# Finding the pressure at which BaLa3Sb3S (P-6m2) reaches a set lattice parameter c

Question: which pressure gives BaLa3Sb3S (P-6m2) a lattice parameter c of 12.00 Å, within 0.03 Å? It is answered by runs with PET-OMat-S in UPET 0.3.1. At settings other than 0, 1.5, 3 and 6 GPa, no runs are possible.

Run one is made at 0 GPa and gives 12.16 Å. So far the result is too high, and pressure usually shortens the lattice parameters. This points to 3 GPa as the next setting. It gives 11.88 Å. The straight line through the last two points meets the target near 1.7 GPa. Next, then, is 1.5 GPa, with 12.01 Å. Since this lies within the tolerance of the target value, no further runs are needed.